Our question concerns AlP (wurtzite): for which thickness of a film with (10-10) faces is its minimum direct gap equal to 2.308 eV, within a tolerance of 0.004 eV? We answer it by calculation, using the unnamed code with r2SCAN+D4. The calculations can be carried out only at the following settings: 6.7, 10, 13.4 and 16.7 Å.

We begin at 16.7 Å and obtain 2.299 eV.

With the first run at an end of the range and its result too low, the remaining candidates lie on one side. 10 Å is run next and gives 2.345 eV.

The runs at 10 Å and 16.7 Å lie on either side of the target. We therefore choose 13.4 Å, which lies between them, and obtain 2.309 eV.

With this result the target is met within the tolerance. In total the search required three runs.